Of 8 crystals of space group Pmm2, which reaches a band gap of 1.0 eV, within 0.1 eV? Calculations with PBE+U in Quantum ESPRESSO 7.5 answer this, one candidate at a time. Structures were relaxed beforehand with PBE.

The mean atomic mass of each candidate is already known:

```
candidate	mean atomic mass (u)
SrTi2PbO6	49
Ca2ZrTiO6	32
BaTi2PbO6	54
Be2Cd2TeSe3	76
BaSrZr2O6	50
ZnBe2CdTeSe3	70
CaTi2PbO6	44
ZrTiGe2O6	38
```

The choice is guided by earlier results for crystals of space group Pmm2: a higher mean atomic mass usually comes with a smaller band gap.

ZrTiGe2O6 is calculated first and gives 1.7 eV. Too high. Next is a crystal with a higher mean atomic mass: SrTi2PbO6, at 49 u. It gives 2.8 eV. SrTi2PbO6 gives a result further from the target, contrary to the rule of thumb. So more than mean atomic mass matters. To bring the value down, a higher mean atomic mass was needed. Be2Cd2TeSe3, at 76 u, was calculated and returned 0.8 eV. Drawing a straight line through the two most recent results points to a mean atomic mass of roughly 73 u. Among the candidates left, ZnBe2CdTeSe3 lies closest, at 70 u, and its calculation returned 1.0 eV. This meets the target within the tolerance, so the search ends here with this crystal.